We searched 10 crystals of space group R3m for a minimum optical phonon frequency of 53 cm⁻¹ within 3 cm⁻¹, calculating one candidate at a time with MACE-MPA-0 in MACE 0.3.16. Below are the mean nearest-neighbour distances of the candidates, as found in earlier calculations.

```
candidate    mean nearest-neighbour distance (Å)
CdSnAsP                                    2.550
Al3Ga2As3P2                                2.426
HfTaAl4C5                                  2.058
Co3Cu2Pt3                                  2.564
VSi2B                                      2.193
Si7Ge3                                     2.383
Zn3Hg2Se4S                                 2.491
Mg2Zn2CdS5                                 2.410
LiAlTe2                                    2.609
Cd3Hg2Te5                                  2.877
```

Following earlier results for crystals of space group R3m, in which a larger mean nearest-neighbour distance mostly came with a lower minimum optical phonon frequency, the choice is made accordingly.

First up is Si7Ge3: 60 cm⁻¹. Too high. Next is Al3Ga2As3P2, with the larger mean nearest-neighbour distance of 2.426 Å, giving 50 cm⁻¹. The result is within tolerance, so this is the crystal sought, and the search ends after two runs.